Looking for a minimum direct gap of 1.7 eV within 0.1 eV among 11 crystals that contain sodium, calculating one candidate at a time with PBE in VASP 6.6.1. Structures come from an earlier relaxation with PBEsol. Known mean atomic mass values for the candidates:

\begin{tabular}{lrr}
\hline
candidate & structure & mean atomic mass (u) \\
\hline
Na2HgO2 & I4/mmm & 55.71 \\
NaNb2AgO6 & R3 & 41.27 \\
NaLaCd4P4 & P2/m & 73.54 \\
NaBiS2 & R-3m & 74.02 \\
KNaNb2O6 & R3 & 34.39 \\
NaNbO3 & R3c & 32.78 \\
Na2Si2O5 & I4\_1/a & 20.24 \\
Na2BeO2 & I4/mmm & 17.40 \\
Na4SnO4 & P-1 & 30.52 \\
NaLaTi2O6 & P4/mmm & 35.36 \\
NaGaSe2 & I4/mcm & 62.66 \\
\hline
\end{tabular}

For crystals that contain sodium, past results show mean atomic mass and minimum direct gap mostly moving in opposite directions: a higher mean atomic mass, a smaller minimum direct gap. That steers the search.

Run 1 is Na2BeO2, and the minimum direct gap comes out as 2.6 eV.

Since the value exceeds the target, the next candidate is NaNb2AgO6, whose mean atomic mass is higher at 41.27 u. Its result is 2.0 eV.

Going by a linear estimate, the target sits at a mean atomic mass of about 53.21 u. We ran Na2HgO2 (55.71 u), the closest left, and got 1.9 eV.

Too high, so we chose NaGaSe2, with a higher mean atomic mass of 62.66 u. It gives 1.7 eV.

So this crystal is the one the search was after. Done after four runs.